The search is for a crystal among 12 crystals of three elements whose mean nearest-neighbour distance is 2.5280 Å, within 0.0300 Å. Candidates are calculated one at a time with PET-OMat-S in UPET. The following table gives the known mean atomic mass of every candidate.

| candidate | structure | mean atomic mass (u) |
|---|---|---|
| AlBAs2 | P3m1 | 46.9 |
| AlIn3N4 | R-3m | 53.4 |
| Zn4TeSe3 | Pm-3m | 78.3 |
| NbW3C4 | Imm2 | 86.6 |
| HfSi2O6 | C222 | 36.7 |
| ZnFeB8 | C2/m | 20.8 |
| Nb3VN4 | Pmm2 | 48.2 |
| MgIrAs2 | R3m | 91.6 |
| Fe2NiPt | C2/m | 91.4 |
| ZnNi2Re | Pmmm | 92.2 |
| TaCo6Mo | P4/mmm | 78.8 |
| Rb2HfF6 | P-3m1 | 51.5 |

For crystals of three elements, previous results indicate that the mean nearest-neighbour distance is mostly larger where the mean atomic mass is higher. The search uses this to select candidates.

For MgIrAs2, the first candidate, the calculated mean nearest-neighbour distance is 2.4252 Å.

This is too low, so a crystal with a higher mean atomic mass comes next: ZnNi2Re, with a mean atomic mass of 92.2 u. It gives 2.5515 Å.

The value matches 2.5280 Å within the tolerance, so this is the crystal sought.